The target is a Fermi velocity of 8.24 ×10⁵ m/s for W (bcc), within 0.01 ×10⁵ m/s, and the setting to find is the biaxial strain in the (110) plane. The runs used PBEsol in Elk 10.4.9. The setup allows runs at -1.5, -1, -0.5 and 0 % and at no other settings.

Starting at -0.5 % gives 8.30 ×10⁵ m/s.

That is too high, and one run does not show which way to go, so the second run is at 0 %. It gives 8.24 ×10⁵ m/s. This lies within the tolerance of the target, which ends the search.